### Selecting one of the crystals of space group P-4m2 by its longitudinal speed of sound

With MACE-MPA-0 in MACE, 9 crystals of space group P-4m2 are calculated one at a time until a longitudinal speed of sound within 0.070 km/s of 4.209 km/s is found. Earlier calculations give the following values of volume per atom for the candidates.

```
candidate      volume per atom (Å³)
SiGe2Sn                        25.0
V2CoNiSi2                      13.7
HfFeNi                         14.1
Ti2MnAl2FeNi2                  12.4
In2PN                          20.5
MnCo3Ni3Pt                     11.8
MgZnCd2O4                      14.5
Mn2NCl                         15.0
Nb2Co3Ir3                      13.8
```

The choice is guided by earlier results for crystals of space group P-4m2: in most of them, a larger volume per atom is accompanied by a lower longitudinal speed of sound.

Candidate 1: MgZnCd2O4. Result: 5.084 km/s. Above target. Next: In2PN, larger volume per atom (20.5 Å³). Result: 4.486 km/s. Too high. Moving to a larger volume per atom, the search takes SiGe2Sn, whose volume per atom is 25.0 Å³, and obtains 4.251 km/s. The crystal sought has thus been found, and the search is complete.